The aim here is to find the biaxial strain in the (0001) plane that gives GaAlN2 (P3m1) a density of 4.69 g/cm³ within 0.01 g/cm³. All calculations were done with PBE in the unnamed code. Only -2, -1, 0, +1 and +2 % can be used as settings.

Starting at +1 %, I obtain 4.55 g/cm³. I found the value to be too low. As stretching a crystal usually lowers its density, the next setting to try was 0 %, and it gave 4.62 g/cm³. Drawing a straight line through the two most recent results puts the target at roughly −1.0 %. The nearest setting I can use is −1 %. It gives 4.69 g/cm³. This falls within the tolerance, which ends the search after three runs.